We ask at which share of Hg replaced by Mg the lattice parameter a of ZnHgS2 (R3m) reaches 3.952 Å, within 0.004 Å. r2SCAN calculations in VASP 6.6.1 answer this. Calculations are available only at 0, 25, 50, 75 and 100 %.

At 0 %, the result is 3.977 Å. The search began at an end of the available settings. That result exceeds the target. The next candidate is 50 %, on the only side left. It yields 3.935 Å. The last two runs suggest, by a straight line, about 30 %. The closest setting we can use is 25 %. It yields 3.952 Å. The result lies within the tolerance. The search ends after three runs.